### Identifying a crystal with a prescribed elastic constant C33 among crystals that contain tin

Which of 11 crystals that contain tin has an elastic constant C33 of 49 GPa, within a tolerance of 10 GPa? To answer this, the elastic constant C33 of individual candidates is calculated in turn with SevenNet-l3i5 in SevenNet. The formation energy of each candidate is known from earlier calculations and is listed in the following table.

```
candidate	formation energy (eV/atom)
SnPbTeO2 (I4mm)	-0.919
Sr2ZrSnO6 (P4/mmm)	-2.692
Al2SnPbO6 (P-3m1)	-1.936
Ag8Sn (I4/mmm)	-0.005
Sr2CaSn3O9 (P4/mmm)	-2.136
Cs2GeSnI6 (P4/m)	-1.000
Ge3Sn3P8 (R3)	0.188
Co2NiSn (P4/mmm)	-0.020
GeSnO4 (P-42_1m)	-1.589
Cu3Pd3Sn2 (R-3m)	-0.238
Si2Ge3Sn (P3m1)	0.050
```

As earlier results for crystals that contain tin show, those with a higher formation energy mostly have a lower elastic constant C33, and this relationship informs the order in which candidates are examined.

As the first candidate, Co2NiSn is calculated, yielding an elastic constant C33 of 203 GPa.

To lower the result, a candidate with a higher formation energy is selected, namely Ge3Sn3P8 (0.188 eV/atom). It yields 39 GPa.

With this result, the crystal sought has been found, the target of 49 GPa having been met after two runs.